# Finding the strain along [100] under uniaxial stress at which VWC (Pmn2_1) reached the uniaxial stress we wanted

We wanted to find the strain along [100] under uniaxial stress at which VWC (Pmn2_1) had a uniaxial stress of 3.7 GPa, give or take 0.5 GPa. For that we ran MACE-MPA-0 in MACE. Only the settings -1.6, -0.8, +0.8 and +1.6 % are admissible for the calculations.

We opened with a run at +0.8 %. It returned 2.6 GPa.

At this point the value was too low. We knew that more stretching needs more tensile stress, so we moved to +1.6 %, which gave 5.2 GPa. In the end no setting worked. The target of 3.7 GPa lay between the results for +0.8 % and +1.6 %, which were neighbours, but neither result fell within the tolerance. The closer one was +0.8 %, with 2.6 GPa. A straight line between the two results reached the target at about +1.14 %.